Using VASP at the PBE level, we search for the strain along [001] under uniaxial stress that brings the volume per atom of Ni3Ag3Sn2 (Pmm2) to 16.17 Å³ within 0.01 Å³. Within this study, simulations are restricted to -1.6, -0.8, 0, +0.8 and +1.6 %.

Starting from 0 %, the result is 16.21 Å³.
At this stage the result is too high. It is known that stretching a crystal usually gives it more volume. The search therefore moves to -0.8 %, which yields 16.17 Å³.
This value is within the tolerance, and the search stops here after two runs.